In this exercise, the share of Ge replaced by Si is varied until the mean nearest-neighbour distance of BaAlGeH (P3m1) lies within 0.0004 Å of 2.1440 Å. The mean nearest-neighbour distance is calculated with PET-OMAD-S in UPET. The settings that can be run are 0, 33.3, 66.7 and 100 %, and nothing in between.

The first run, at 100 %, gives 2.1416 Å. Since the starting setting was an extreme one and its result came out too low, the search can only move in one direction. Trying 66.7 % gives 2.1441 Å. The target of 2.1440 Å is now met within the tolerance, and the search is complete.